A target Debye temperature among crystals of space group R3m

Among 10 crystals of space group R3m, which has a Debye temperature of 306 K? We accept a deviation of 10 K. The Debye temperature comes from PBEsol calculations in the unnamed plane-wave code, one candidate at a time. The mean atomic mass is already known for each candidate.

```
candidate    mean atomic mass (u)
Al3GaInSb5                  87.43
VWCS                        69.71
ZnInAsSe                    83.52
AlGa3InN5                   42.10
Mg2Cd2HgTe5                111.20
Mg2Zn3TeSe4                 68.82
Mg2Be2TeSe3                 53.89
HfTaC                      123.82
HfGeN2                      69.78
Ga4CdBi4S                  125.93
```

A guide for crystals of space group R3m: when the mean atomic mass is higher, the Debye temperature is mostly lower. Earlier results show this. Starting with Mg2Zn3TeSe4, we obtain 228 K. The value is too low. Next comes Mg2Be2TeSe3, whose mean atomic mass is lower, at 53.89 u. It gives 281 K. A straight line through the last two results puts the target at a mean atomic mass of about 46.85 u. The closest remaining candidate is AlGa3InN5, at 42.10 u. It gives 568 K. After three runs, no crystal reached the target of 306 K. The results and the search rule point to a mean atomic mass between 42.10 u and 53.89 u. None of the untried candidates falls there. The closest was Mg2Be2TeSe3, with 281 K.